Calculations with PBE, run in Quantum ESPRESSO 7.5, are used to find the pressure at which HfO2 (fluorite) has a band gap of 3.977 eV to within 0.005 eV. The available settings are limited to 0, 3, 6 and 9 GPa.

First run: 3.882 eV at 0 GPa.

The first run used a setting at one end of the available range, and its value was too low. Only settings on one side therefore remain, and the next is 6 GPa, which gives 3.946 eV.

A linear estimate from the last two runs puts the target near 8.9 GPa. The closest setting available, 9 GPa, gives 3.976 eV.

That meets the target of 3.977 eV within the tolerance, and the search stops after three runs.